### Targeting a prescribed mean nearest-neighbour distance of TiO2 (P4_2/mnm) via the share of Ti replaced by Hf

The target is a mean nearest-neighbour distance of 2.02 Å ± 0.01 Å for TiO2 (P4_2/mnm). The share of Ti replaced by Hf is varied and each setting is evaluated with PBE in CP2K. Calculations are available only at the following settings: 0, 25, 50, 75 and 100 %.

At 50 %, the initial calculation yields 1.98 Å. The result is below the target. A single run does not indicate the direction, so 25 % is tested next, giving 1.97 Å. The last step moved away from the target. The next run, on the other side, at 75 %, gives 2.02 Å. With this result inside the tolerance, the search concludes after three runs.